Calculations with vdW-DF-C09, run in SIESTA 5.4.2, are used to find the pressure at which TaNbN2 (P-6m2) has a lattice parameter a of 2.9463 Å to within 0.0020 Å. Only the following settings can be calculated: 0, 3, 6 and 12 GPa.

First run: 2.9555 Å at 0 GPa. So far the value is too high. It is known that pressure usually shortens the lattice parameters. Accordingly, 6 GPa is tried next and gives 2.9398 Å. A straight line through the last two runs reaches the target at about 3.5 GPa. The nearest available setting is 3 GPa, which gives 2.9475 Å. The result is close enough to the target, and no further runs are needed.